At which biaxial strain in the (001) plane does HfWO5 (Pmm2) have a mean nearest-neighbour distance of 1.8799 Å? Tolerance 0.0010 Å. Runs use PBEsol in VASP. Settings are limited to -1, 0, +1 and +2 %. Other values cannot be run.

At +1 % the value is 1.8989 Å. -1 % is next, because stretching a crystal usually moves its atoms apart and the value so far is too high. It gives 1.8793 Å. The result is within the tolerance. The search is finished after two runs. Interpolating between runs, exactly 1.8799 Å would come at about -0.94 %.